I tried to identify which of 11 crystals of space group C2 has a band gap matching 2.677 eV within 0.200 eV. For this I ran WC calculations in GPAW, one candidate at a time.

Earlier calculations give the volume per atom for every candidate. I list them below.

| candidate | volume per atom (Å³) |
|---|---|
| Li2Ga2Se3S | 22.455 |
| AlPSe2S2 | 23.725 |
| ScPSe2S2 | 23.847 |
| Si2GeO6 | 13.137 |
| GaPSe2S2 | 23.769 |
| ZrSi2O6 | 15.751 |
| Cd2Ge2AsP3 | 22.844 |
| Li2Ga2SeS3 | 20.842 |
| ZnAlInTe2S2 | 26.684 |
| CaAlInTe2S2 | 29.881 |
| AlInHgTe2S2 | 28.476 |

For crystals of space group C2, earlier results suggest that the band gap is mostly smaller when the volume per atom is larger. I used this rule to pick candidates.

I started with ZrSi2O6, which gave 5.284 eV. To bring the result down, I went to GaPSe2S2, which has a larger volume per atom (23.769 Å³). Its result was 1.452 eV. The straight line through the two most recent results meets the target at a volume per atom of about 21.206 Å³. The nearest candidate still left was Li2Ga2SeS3 (20.842 Å³), which gave 2.640 eV. This crystal matches the target of 2.677 eV within the tolerance, which ended my search.